Among 9 tin vacancies in crystals that contain carbon, I searched for one with a defect formation energy of 7.36 eV, within 0.10 eV. The calculations used r2SCAN in VASP 6.6.1, one candidate per run. I looked up the outward shift of the neighbours for each candidate in earlier calculations. The table below lists them.

```
candidate    crystal structure                                      defect  mean outward shift of neighbours (Å)
Ge2Sn5C3                  P3m1  Sn vacancy (site 5 of 5), cell of 29 atoms                                 -0.13
Hf2SnC                P6_3/mmc                Sn vacancy, cell of 31 atoms                                 -0.02
Zr2SnC                P6_3/mmc                Sn vacancy, cell of 31 atoms                                 -0.01
Si2GeSnC2                I-4m2                Sn vacancy, cell of 29 atoms                                  0.16
SiSnC2                   P-4m2                Sn vacancy, cell of 31 atoms                                  0.03
Si3Ge2Sn3C4                 Cm  Sn vacancy (next to 4 C), cell of 35 atoms                                  0.34
Si5Ge4Sn3C4               P3m1  Sn vacancy (next to 3 C), cell of 47 atoms                                 -0.16
Si4GeSn2C5                P3m1  Sn vacancy (site 2 of 2), cell of 35 atoms                                  0.09
SnC                     P6_3mc  Sn vacancy (site 1 of 2), cell of 31 atoms                                  0.21
```

Earlier results tell us something about tin vacancies in crystals that contain carbon. When the outward shift of the neighbours is larger, the defect formation energy is mostly higher too. I relied on that.

The first candidate is the Sn vacancy in Si5Ge4Sn3C4. Its defect formation energy comes out as 1.76 eV.

That is too low. So the next candidate has a larger outward shift of the neighbours: the Sn vacancy in SnC, at 0.21 Å. It gives 7.40 eV.

So this is the crystal that meets 7.36 eV.